Which of 8 films with (010) faces that contain molybdenum has a surface energy of 3.4 J/m², within 0.1 J/m²? We calculate the surface energy one candidate at a time with LDA in VASP.

For each candidate, the mean nearest-neighbour distance is already known from earlier calculations:

| candidate | crystal structure | film | mean nearest-neighbour distance (Å) |
|---|---|---|---|
| W3Mo(010) | Cmmm | 4.4 Å | 2.5738 |
| TiZnMoO6(010) | Cm | 3.7 Å | 1.7918 |
| WMo(010) | Cmmm | 9.0 Å | 2.6433 |
| NbWMo(010) | Fmm2 | 4.5 Å | 2.5810 |
| W2MoSi5Ge(010) | Fmm2 | 13.6 Å | 2.5334 |
| TiTaNbMo3(010) | Cmm2 | 4.5 Å | 2.5623 |
| TiMoSi2(010) | P2_1/m | 7.9 Å | 2.4461 |
| TaMo4(010) | Fmmm | 4.5 Å | 2.5403 |

Among films with (010) faces that contain molybdenum, a larger mean nearest-neighbour distance mostly goes with a higher surface energy, according to earlier results. The search uses this to pick candidates.

For NbWMo(010), the first candidate, we get 3.1 J/m². The last value lies below the target, so the next candidate needs a larger mean nearest-neighbour distance. We choose WMo(010) (2.6433 Å), which gives 3.4 J/m². This crystal meets the criterion, and the search closes.